**How the share of S replaced by O sets the lattice parameter c of Lu2S3 (R-3c)**

Our aim is a lattice parameter c of 15.425 Å for Lu2S3 (R-3c), within 0.200 Å, by choosing the share of S replaced by O. We find the right setting through PBEsol calculations done with VASP. We are restricted here to a fixed set of settings, namely 0, 16.7, 83.3 and 100 %.

Our starting point is 16.7 %. There the result is 17.460 Å. That lies above the target. To see which direction helps, we add a run at 0 %, and obtain 18.018 Å.

If we draw a straight line through the last two results, it meets the target near 78 %. We therefore run at 83.3 %, the closest available setting, and obtain 15.528 Å. Since this falls within the tolerance, the search ends after three runs.